This section asks what biaxial strain in the (0001) plane brings the mean nearest-neighbour distance of FeCoNi2 (R-3m) to 2.415 Å. A tolerance of 0.002 Å applies, and the calculations use AM05 in VASP 6.6.1. No settings other than -1.5, -1, -0.5 and 0 % can be run.

The search begins at 0 %, which yields 2.453 Å. So far the value is too high. The relevant fact is that stretching a crystal usually moves its atoms apart. Accordingly, -1 % is tried next. Its result is 2.429 Å. The last two runs define a straight line that meets the target at roughly -1.58 %. The setting -1.5 % lies closest to this. It gives 2.416 Å. This result is within the tolerance. No further run is needed.